### A screen of crystals that contain niobium by minimum direct gap

The target is a minimum direct gap of 3.562 eV, within 0.100 eV. There are 11 crystals that contain niobium to choose from. Candidates are calculated one by one, using BLYP in VASP. The crystal structures were relaxed beforehand with r2SCAN. The table lists the mean atomic mass of each candidate. These values are already known.

| candidate | structure | mean atomic mass (u) |
|---|---|---|
| Nb2Pd3S8 | Pbam | 58.58 |
| Nb2Pd3Se8 | Pbam | 87.45 |
| LiNbS3 | R3c | 39.21 |
| Ba2LaNbO6 | C2/m | 60.25 |
| Nb2Pd3Te8 | Pbam | 117.37 |
| NbCu3Se4 | I-42m | 74.93 |
| Nb2O5 | Pmmn | 37.97 |
| LiNbO3 | R3c | 29.57 |
| MgTaNbO6 | P-42_1m | 43.79 |
| ScNbPb2O6 | Amm2 | 64.83 |
| YNbO4 | P2/c | 40.97 |

Earlier results cover crystals that contain niobium. In them, the minimum direct gap is mostly smaller where the mean atomic mass is higher. This helps decide which candidate to try.

1. The first candidate is NbCu3Se4. Its minimum direct gap comes out at 0.370 eV.
2. This lies below the target. A lower mean atomic mass should help. LiNbO3 is taken next, with a mean atomic mass of 29.57 u. The result is 3.599 eV.

This crystal meets the target of 3.562 eV. The search is complete.